Finding the pressure that gives ZrHfO4 (R-3m) a chosen mean nearest-neighbour distance

This section determines the pressure that brings the mean nearest-neighbour distance of ZrHfO4 (R-3m) to 2.165 Å within 0.001 Å. The calculations use PBEsol in VASP 6.6.1. The setting must come from the list 0, 1.5, 3, 4.5 and 6 GPa, as these are the only values at which a run is possible.

The first run, at 0 GPa, gives 2.176 Å. The value so far is too high. Since pressure usually brings the atoms closer together, the next run moves to 3 GPa, which gives 2.168 Å. Drawing a straight line through the last two results, we expect the target at about 4.1 GPa. The nearest setting we can use is 4.5 GPa, which yields 2.164 Å. This lies within the tolerance, and the search ends after three runs.